**Locating a wanted maximum gap near the Fermi level among bismuth-doped crystals that contain germanium**

This entry identifies which of 11 bismuth-doped crystals that contain germanium has a maximum gap near the Fermi level of 0.40 eV, within 0.03 eV. It calculates the maximum gap near the Fermi level for one candidate at a time with r2SCAN in VASP. Each candidate already has a calculated distance to the site's neighbours from earlier work, listed here:

```
candidate  crystal structure                             defect  mean distance to neighbours (Å)
GeSn3O8                 Pmmm         Bi-doped, cell of 24 atoms                            2.163
Si4Ge5Sn                  Cm         Bi-doped, cell of 30 atoms                            2.736
Si4GeSnC4                I-4         Bi-doped, cell of 40 atoms                            2.485
Si3Ge3N8                  R3         Bi-doped, cell of 28 atoms                            2.156
SiGe3O8                 Pmmm         Bi-doped, cell of 36 atoms                            2.093
Si7Ge                   Amm2         Bi-doped, cell of 32 atoms                            2.634
Si3Ge5Sn2               Imm2         Bi-doped, cell of 30 atoms                            2.740
SiGe3                    R3m         Bi-doped, cell of 28 atoms                            2.706
SiGe              I2_12_12_1         Bi-doped, cell of 32 atoms                            2.667
GeSnO4               P-42_1m         Bi-doped, cell of 24 atoms                            2.167
GeSb2Te4                   –  Bi-doped, sheet, cell of 28 atoms                            3.134
```

The search relies on a trend from earlier results for bismuth-doped crystals that contain germanium: where the distance to the site's neighbours is larger, the maximum gap near the Fermi level is mostly smaller.

The search starts with Bi-doped GeSn3O8, whose maximum gap near the Fermi level comes out at 0.94 eV. Since the value lies above the target, the search picks Bi-doped SiGe, whose distance to the site's neighbours of 2.667 Å is larger. It gives 0.42 eV. The crystal therefore fits the target, which ends the search.